**Finding the biaxial strain in the (111) plane at which LaAlO3 (cubic perovskite) reaches a given mean nearest-neighbour distance**

Using PBE+D3(BJ) in Quantum ESPRESSO, we search for the biaxial strain in the (111) plane at which the mean nearest-neighbour distance of LaAlO3 (cubic perovskite) lies within 0.002 Å of 2.059 Å. In this exercise the calculations can be carried out only at the settings 0, +1.5, +3 and +4.5 %, so the answer must be chosen from among these values.

Our first run is made at 0 %, and it gives 2.047 Å. At this stage the value is too low. It is known that stretching a crystal usually moves its atoms apart, and so the setting +3 % should bring the value closer to the target. The run gives 2.072 Å. If the last two results are joined by a straight line, the target falls at about +1.4 %. We calculate at +1.5 %, the available setting nearest to it, and get 2.059 Å. That is close enough to 2.059 Å to meet the tolerance, and the search is therefore finished.

For reference, every run from this exercise is collected in the following table in the order it was carried out.

```
strain (%)  mean nearest-neighbour distance (Å)
0                                         2.047
3                                         2.072
1.5                                       2.059
```